We search 11 crystals of space group R3m for a volume per atom of 10.980 Å³ within 0.600 Å³, running r2SCAN in VASP on one candidate after another.

Below, the table shows the mean atomic mass already available for all candidates.

| candidate | mean atomic mass (u) |
|---|---|
| Al4InSb5 | 83.15 |
| Al2GaInN4 | 36.82 |
| Zn5Se2S3 | 58.10 |
| MnCdS2 | 57.87 |
| ScBN2 | 20.95 |
| In2Au2SnSb | 144.01 |
| NbSi6C7 | 24.68 |
| Zn3BeSe4 | 65.13 |
| TiTa2Co9 | 78.35 |
| AgNO3 | 33.97 |
| B5As2P3 | 29.68 |

Earlier results show a trend within crystals of space group R3m. A higher mean atomic mass mostly comes with a larger volume per atom, which points to the next candidate.

We start with Zn3BeSe4, which gives 21.392 Å³.

Too high. The next choice is ScBN2, with a lower mean atomic mass of 20.95 u, and it returns 10.051 Å³.

A linear estimate places the target at about 24.57 u in mean atomic mass, so we run NbSi6C7, whose mean atomic mass of 24.68 u is nearest. The result is 10.883 Å³.

This crystal fits the target of 10.980 Å³, and the search stops here.